## Finding the pressure at which CdPbS2 (P3m1) reaches a given volume per atom

At which pressure does the volume per atom of CdPbS2 (P3m1) come to 30.3 Å³, to within 0.1 Å³? We answer this question with PBE calculations in CP2K. Calculations are available only at the following settings: 0, 1, 2, 3 and 4 GPa.

The calculation at 0 GPa, our starting point, gives 31.1 Å³. As the value found so far is too high and pressure lowers the volume per atom, the search continues with 1 GPa. The result at this setting is 30.3 Å³. This lies within the tolerance of the target, and the search ends here after two runs.